At what strain along the line at right angles to a shortest lattice vector under uniaxial stress does the band gap of Bi2Te2Se (single layer) come to 0.92 eV? A result within 0.01 eV is accepted, and each run is made with PBE in GPAW 26.7.0. It is assumed that runs are possible at -2, 0, +1 and +2 % and at no other settings.

At 0 %, the calculation yields 1.00 eV. This is too high, and from a single run the direction of the next step cannot be known. A second run is therefore made at +1 %, giving 0.97 eV. A straight line through the last two runs reaches the target at about +2.7 %. The nearest available setting is +2 %, which gives 0.92 eV. Since this lies within the tolerance, no further run is needed.